# Target band gap in crystals of four elements

Target: a band gap of 3.27 eV, within 0.10 eV. Candidates: 11 crystals of four elements. Method: PBE in FLEUR MaX-R8.1, one candidate at a time. Structure relaxation was done with PBEsol prior to the calculations listed here.

The mean atomic mass is already known for each candidate:

```
candidate    structure  mean atomic mass (u)
Ti2SnPb3O9      P4/mmm                    65
CaZrCd4Sb4        P2/m                   107
Ti3Co3SiGe2      P-62m                    55
BaSrTi2O6          R3m                    42
Cs2AgAsBr6      P4/mmm                    93
Y8Te3SO8        P4/mmm                    63
CsNa2CuTe2        P4mm                    83
ZnAlGaO4          Imma                    32
CoCuAgSn          Pmm2                    87
CaHfAl2O6          R32                    37
Fe2Co3Ni3Pd       P31m                    63
```

For crystals of four elements, earlier results link the two properties. Those with a higher mean atomic mass mostly have a smaller band gap. The next candidate is chosen on this basis.

First candidate: Ti2SnPb3O9. Result: 1.76 eV. Below the target, so we move to a lower mean atomic mass. BaSrTi2O6 has 42 u and gives 2.15 eV. This falls short. The next candidate, ZnAlGaO4, has a lower mean atomic mass of 32 u. Its result is 3.25 eV. This crystal meets the target of 3.27 eV. The search ends here.